In this exercise I search 14 crystals that contain lithium for a band gap of 2.8 eV, within 0.1 eV, calculating one candidate at a time with RPBE in GPAW. For the structures themselves I relied on a prior relaxation with PBE.

Below is the mean atomic mass of all candidates, known before the search.

```
candidate,mean atomic mass (u)
Li2TaNbS6 (R3),48.0
LiPd2Sn (Heusler),84.6
Li2In2SiGe3O12 (P1),34.1
Li6La2SeC2S (Cm),37.9
LiTaO3 (Pnma),47.2
LiTlSnP2 (P-4m2),78.4
Li2CuSb (F-43m),49.8
Li2TaNbO6 (C2),38.4
LiPbN (P4_2/mmc),76.0
Li2TaVO6 (R-3),34.2
Li2TaVO6 (R3),34.2
NaLi5MnCl8 (Immm),26.4
Li6I3N (I4/m),43.6
Li2IrOsO6 (R-3),49.2
```

For crystals that contain lithium, a higher mean atomic mass has mostly gone with a smaller band gap in earlier results, and this guides my choice.

The first candidate is Li6La2SeC2S, and its band gap comes out as 1.7 eV.

The result is below the target. I therefore choose Li2In2SiGe3O12, with a lower mean atomic mass of 34.1 u, and get 2.8 eV.

I have found my crystal. Li2In2SiGe3O12 comes to 2.8 eV, after two runs in total.